**Searching films with (110) faces for a target electron affinity**

Which of 12 films with (110) faces has an electron affinity of 2.59 eV, within 0.08 eV? We calculate the electron affinity one candidate at a time with PBEsol in GPAW 26.7.0.

From earlier calculations, the band gap is already known for every candidate:

```
candidate         crystal structure                     film  band gap (eV)
Ge2SnPb3Te6(110)                  –  10 Å, Ge at the surface          0.363
ZrO2(110)                  I4_1/amd                    7.1 Å          3.225
Pb5Te2Se3(110)                 C2/m                    8.3 Å          0.866
AlAs(110)               zinc blende                   10.0 Å          0.690
Lu2Si2O7(110)                  C2/m                   10.6 Å          4.085
In3As2P(110)                 C222_1                    5.7 Å          1.203
Mg3ZnO4(110)                 P4/mmm                    6.3 Å          2.353
LiAsSe2(110)                   C2/m                   10.8 Å          0.491
InN(110)                zinc blende                    7.1 Å          0.645
CdF2(110)                  fluorite                   21.0 Å          2.749
Al2O3(110)                     C2/m                    5.7 Å          3.929
Mg2Si(110)             antifluorite                   11.2 Å          0.260
```

Past results for films with (110) faces point the way: a larger band gap has mostly come with a smaller electron affinity, and the choice follows from that.

We start with AlAs(110), which gives an electron affinity of 4.66 eV. Being too high, this points towards a larger band gap. The candidate Lu2Si2O7(110), with a band gap of 4.085 eV, gives 2.56 eV. This crystal meets the requirement, which finishes the search after two runs.